This entry searches 8 crystals of three elements for one with a minimum direct gap of 2.36 eV, allowing 0.06 eV. I calculate candidates in turn with rev-vdW-DF2, using CP2K.

Earlier calculations provide the mean nearest-neighbour distance for all candidates, listed here.

```
candidate        mean nearest-neighbour distance (Å)
AuBS2 (I-42d)                                   2.09
Hf3GeO8 (Cmmm)                                  2.00
GaAl3N4 (Pm)                                    1.91
Pt2SnS6 (P-3m1)                                 2.48
WMo3Te8 (Imm2)                                  2.76
W2TeS3 (Imm2)                                   2.47
NaSrSb (P-62m)                                  3.26
Al3SbAs2 (Imm2)                                 2.51
```

Earlier results for crystals of three elements show that those with a larger mean nearest-neighbour distance mostly have a smaller minimum direct gap. This guides the choice of the next candidate.

Al3SbAs2 is calculated first and gives 1.20 eV.

The result is below the target. I turn to a crystal with a smaller mean nearest-neighbour distance, GaAl3N4 (1.91 Å), which gives 3.42 eV.

The last two results, on a straight line, call for a mean nearest-neighbour distance near 2.20 Å. AuBS2 comes closest with 2.09 Å and gives 1.51 eV.

A linear estimate from the last two results gives a mean nearest-neighbour distance of about 2.01 Å. The closest remaining candidate is Hf3GeO8 (2.00 Å). Its result is 2.35 eV.

With this, the crystal that meets the target of 2.36 eV is found, and the search ends.